### Searching among crystals that contain zinc for a wanted maximum zone-centre phonon frequency without LO shift

The question here was which of the 10 crystals that contain zinc reaches a maximum zone-centre phonon frequency without LO shift of 185.83 cm⁻¹ to within 20.00 cm⁻¹. I used SevenNet-0 in SevenNet and calculated the candidates one after the other. The following table shows the bulk modulus of the candidates, as known from earlier calculations.

```
candidate            bulk modulus (GPa)
MgZn4Hg3S8 (Pm)                   56.06
MgSc4ZnO8 (F-43m)                140.31
Zn2Hg2Te3Se (Pmm2)                40.59
MnZnAl9W (P-6m2)                  93.93
Zn2SiSnO6 (R3)                   199.55
Zn3Te2Se (P3m1)                   45.74
MgZn2 (cubic Laves)               55.51
Zn3AlAg3Sn (Pm)                   65.81
Ca2ZnO3 (P-6m2)                   90.42
MgZn2CdTe4 (Cm)                   38.35
```

Earlier results for crystals that contain zinc show that those with a higher bulk modulus mostly have a higher maximum zone-centre phonon frequency without LO shift. I used this to guide my choice.

My first calculation was for Zn3AlAg3Sn, with a result of 268.58 cm⁻¹. Because the result was too high, I looked for a lower bulk modulus and chose Zn3Te2Se at 45.74 GPa. I got 197.13 cm⁻¹. This crystal matches the target of 185.83 cm⁻¹ within the tolerance, which ended my search.